Using PET-OMat-S in UPET, we compute the maximum zone-centre phonon frequency without LO shift of 12 crystals of space group P4/mmm one by one until a candidate reaches 361 cm⁻¹ within 20 cm⁻¹. The following table collects the mean nearest-neighbour distance of each candidate as obtained in earlier calculations.

| candidate | mean nearest-neighbour distance (Å) |
|---|---|
| CoNiSi2 | 2.41 |
| Cu2AuSn | 2.79 |
| Mn6AlAuC2 | 2.09 |
| CoNiB2 | 2.15 |
| Fe4Ni3Pt | 2.53 |
| Fe5Co3Pd2 | 2.52 |
| FeRuSi4 | 2.35 |
| FeCoPt2 | 2.68 |
| Zn2NiPd | 2.55 |
| Mg2VMnO6 | 2.00 |
| Ti2AlRu | 2.69 |
| LaPd2As2 | 2.73 |

The choice of candidates follows a trend seen in earlier results for crystals of space group P4/mmm. In these, a larger mean nearest-neighbour distance usually comes with a lower maximum zone-centre phonon frequency without LO shift.

LaPd2As2 comes first, with a calculated maximum zone-centre phonon frequency without LO shift of 201 cm⁻¹.

A smaller mean nearest-neighbour distance should raise the result, so we calculate Fe5Co3Pd2, with 2.52 Å, and find 268 cm⁻¹.

From a straight line through the two most recent results, the target corresponds to a mean nearest-neighbour distance of about 2.23 Å. The closest remaining crystal is CoNiB2 (2.15 Å), with a result of 404 cm⁻¹.

A straight line through the last two results puts the target at a mean nearest-neighbour distance of about 2.27 Å. Of the remaining candidates, FeRuSi4 comes closest (2.35 Å) and gives 361 cm⁻¹.

The crystal thus meets the target of 361 cm⁻¹, and no further candidate is needed.